### Which of the crystals that contain copper has the target minimum direct gap?

Among 8 crystals that contain copper, we want one whose minimum direct gap comes to 0.997 eV, within 0.020 eV. Calculations run one candidate at a time with mBEEF in VASP. The crystal structures used here had been relaxed beforehand with r2SCAN. The table below lists the mean atomic mass of each candidate, which is already known.

```
candidate      structure  mean atomic mass (u)
CuSbS2              Pnma                    62
AlGaCu2Se2S2          C2                    56
Cu2ZnSnS4          P-42m                    55
Cu2ZnSnS4            I-4                    55
Cu2ZnSnS4          I-42m                    55
Cu2ZnSnS4          P-42c                    55
CuAsS2              Pnma                    51
AlGaCu2Te2Se2         C2                    80
```

Earlier results for crystals that contain copper show that those with a higher mean atomic mass mostly have a larger minimum direct gap, which helps choose where to look next.

The first candidate is CuAsS2, and its minimum direct gap comes out as 0.508 eV. That is too low, so a crystal with a higher mean atomic mass is next: CuSbS2, whose mean atomic mass is 62 u. It gives 1.003 eV. The calculation for CuSbS2 gives 1.003 eV and meets the target. The search took two runs.